The question is which of 11 crystals of space group Cm reaches a Debye temperature of 306 K, with a tolerance of 10 K. Candidates are calculated individually with SevenNet-l3i5 in SevenNet. For each candidate, the volume per atom from earlier calculations is given below.

| candidate | volume per atom (Å³) |
|---|---|
| Zn4CdGeO6 | 13.7 |
| Ta2Nb4Se15 | 27.3 |
| Cd3HgTe2S2 | 31.2 |
| Cd3HgTeS3 | 28.7 |
| ZnCdHg4Te3Se3 | 32.5 |
| Al2In4As5P | 27.0 |
| Al3In2CuO8 | 11.4 |
| Zn2GaIn3O8 | 12.8 |
| Mg4ZnCd2O7 | 11.0 |
| MnFe2Ni2Pd | 12.5 |
| ZnSnO3 | 13.2 |

The candidates are crystals of space group Cm. For such crystals of space group Cm, earlier results link a larger volume per atom with a lower Debye temperature in most cases. The choice relies on this link.

The first candidate is Zn2GaIn3O8, with a Debye temperature of 407 K.

The value exceeds the target, so the search moves to a larger volume per atom. Zn4CdGeO6, at 13.7 Å³, gives 285 K.

To bring the value up, ZnSnO3 is calculated next, with a smaller volume per atom of 13.2 Å³. It yields 303 K.

This crystal meets the target, which ends the search.